# In search of the right pressure: the volume per atom of TiMoN2 (R-3m)

Calculations with PBE, performed in VASP 6.6.1, are used to locate the pressure at which TiMoN2 (R-3m) has a volume per atom of 9.659 Å³, within 0.020 Å³. Calculations are available only at the following settings: 0, 3, 6 and 12 GPa.

The search begins at 0 GPa, where the result is 9.852 Å³. It is well established that pressure lowers the volume per atom. As the current result was too high, the setting 6 GPa was the sensible next choice, and it returned 9.667 Å³. This meets the target within the tolerance, and two runs were needed in all.